### Searching among crystals of three elements for a chosen effective hole mass

Which of 10 crystals of three elements reaches an effective hole mass of 0.25 mₑ, within 0.04 mₑ? To answer this, I computed the effective hole mass of one candidate at a time with MS1 in VASP. Table 1 lists the minimum direct gap of each candidate, taken from earlier calculations.

```
candidate  structure  minimum direct gap (eV)
TiZnN2         I-42d                    2.826
SrAg2Se2       P-3m1                    0.866
SrAg2S2        P-3m1                    1.235
LaAlSe3         R-3c                    0.992
Al2GeSe        I-42d                    1.824
Ba3Ga2O6      I4/mmm                    1.784
CaTiN2         I-42d                    3.071
MgGeN2         I-42d                    3.071
MgZn3Se4        P3m1                    1.928
SrAg2Te2       P-3m1                    1.098
```

For crystals of three elements, previous results indicate that the effective hole mass is mostly larger when the minimum direct gap is larger. This guided my selection.

The search opened with SrAg2S2, which yielded 0.46 mₑ.

This is too high, so I turned to a crystal with a smaller minimum direct gap: LaAlSe3, whose minimum direct gap is 0.992 eV. It gave 0.35 mₑ.

With the result too high, I selected SrAg2Se2, which has a smaller minimum direct gap of 0.866 eV. It yielded 0.28 mₑ.

This matches the target of 0.25 mₑ within the tolerance, so the search ended here after three runs.